The uniaxial stress of GaTlSeS (P-6m2) depends on the strain along [1-100] under uniaxial stress. Using PBE+D3(BJ) in VASP 6.6.1, we search for the setting that brings it to −1.3 GPa, within 0.1 GPa. Only the settings -2, -1, +1 and +2 % can be used in the calculations.

Starting at −1 %, the value comes out as −0.6 GPa.

It is known that more stretching needs more tensile stress. With the present value too high, the search therefore continues with −2 %, and the result is −1.3 GPa. With this value the target of −1.3 GPa is met within the tolerance, and the search is finished.